Candidates from a set of 13 crystals that contain oxygen are calculated one at a time with PBEsol in VASP 6.6.1, until one shows a mean nearest-neighbour distance of 2.1297 Å within 0.0100 Å. The following table gives the mean atomic mass of each candidate, available before the search.

```
candidate	structure	mean atomic mass (u)
TeO2	P4_12_12	53.2
HfTa2WO8	P-1	71.0
ZrHfSn2Pb4O12	Amm2	76.4
TiNb3O8	C222	37.9
Si3SnO8	R3m	27.6
LaSc2FeO6	R3	38.1
WSiGe2O8	Cmm2	40.4
TaAlSe2O2	Cmmm	66.3
SbO2	rutile	51.3
CsGaTeO	Pmm2	86.6
TaNb3O8	Pmmm	49.0
Cd2WGeO6	R3	57.7
NiWPb2O6	Fm-3m	75.3
```

In earlier results for crystals that contain oxygen, the mean nearest-neighbour distance is mostly larger where the mean atomic mass is higher. This guides which candidate we examine next. The search begins with Si3SnO8, which yields 1.6337 Å. Being below the target, this points to a crystal with a higher mean atomic mass, and ZrHfSn2Pb4O12, at 76.4 u, yields 2.1288 Å. This crystal meets the requirement, and no further candidates need checking.